This search aims to identify, among 13 crystals that contain bismuth, one whose maximum atomic spin moment equals 4.50 μB within 0.20 μB. The maximum atomic spin moment of each candidate is computed individually with LDA in CP2K 2026.2. Structural relaxation had been performed separately, with PBE, before the values reported here were computed.

Values of the density of states near the Fermi level from earlier calculations are available for all candidates and are collected below.

```
candidate         DOS within 0.2 eV of the Fermi level (states/eV per atom)
Mn6GaBi (P-6m2)                                                        1.05
Cr6GaBi (P-6m2)                                                        1.13
Mn3Ni3BiP2 (P-6)                                                       0.76
TiMnBiAs (P3m1)                                                        0.73
CaMnBi2 (P4/nmm)                                                       0.69
Cr2BiP (P-6m2)                                                         0.51
Mn2BiSb (P-6m2)                                                        0.52
VBiO3 (P4mm)                                                           0.46
Co4GeBi (P-6m2)                                                        1.21
TiFe2BiO6 (R3)                                                         0.85
GaFe6Bi (P-6m2)                                                        0.64
FeSnBi2O6 (Cm)                                                         0.35
MnSnBi2O6 (Cm)                                                         0.11
```

For crystals that contain bismuth, the maximum atomic spin moment is mostly smaller where the density of states near the Fermi level is higher, according to earlier results. This relation informs the selection.

1. The first calculation concerns VBiO3. Its maximum atomic spin moment comes out at 1.79 μB.
2. Since the value falls short of the target, the next candidate should have a lower density of states near the Fermi level. The calculation for MnSnBi2O6, whose density of states near the Fermi level is 0.11 states/eV per atom, gives 4.49 μB.

This crystal is therefore the one sought, and the search ends here.